I looked for the strain along [001] under uniaxial stress at which the transverse strain of Zn2GeSnO6 (C2/m) reaches −0.265 %, within 0.030 %, by calculating it with r2SCAN in VASP. Only -2, -1, +1 and +2 % can be used as settings.

The first run, at −2 %, gives 0.284 %. The value so far is too high. Since a crystal that is stretched in one direction usually shrinks across it, I moved to +1 %, which gave −0.139 %. A linear estimate from the last two points gives about +1.9 %, so I chose the nearest available setting, +2 %. This yields −0.270 %. That is close enough to the target of −0.265 %, and no further runs were needed.